## Finding the biaxial strain in the (001) plane that gives GaAlP2 (P-4m2) the wanted minimum direct gap

Using VASP with G0W0@PBEsol, I looked for the biaxial strain in the (001) plane at which the minimum direct gap of GaAlP2 (P-4m2) came to 2.084 eV, allowing a deviation of 0.009 eV. Before these runs, the structures had already been relaxed with PBE. Runs were possible at 0, +0.5, +1 and +1.5 % and at no other settings.

The first run, at 0 %, gave 2.150 eV.

The result from the first run, made at an end setting, was too high. Because no setting existed past that end, the search could only continue in one direction, and +0.5 % gave 2.089 eV.

With that run inside the tolerance, the search was complete after two runs.